**Finding a target minimum direct gap for BaHf2PbO6 (P4/mmm) by varying the biaxial strain in the (110) plane**

Here we search for the biaxial strain in the (110) plane that gives BaHf2PbO6 (P4/mmm) a minimum direct gap of 3.423 eV, with a tolerance of 0.009 eV, by running PBE calculations in SIESTA. The structures used here were relaxed beforehand with PBEsol, another method. Runs are available at 0, +0.75, +1.5 and +2.25 % and at no other settings.

Our starting point is +1.5 %, which gives 3.486 eV.

We are above the target, so we need a second point to see the trend. At +0.75 % we get 3.547 eV.

Drawing a straight line through the last two results, we expect the target near +2.27 %. We run at +2.25 %, the closest setting we can use, and get 3.427 eV.

That is within the tolerance, and no further runs are needed.

It helps to collect all the runs in one place, so the table below gives them in the order they were made.

| strain (%) | minimum direct gap (eV) |
|---|---|
| 1.5 | 3.486 |
| 0.75 | 3.547 |
| 2.25 | 3.427 |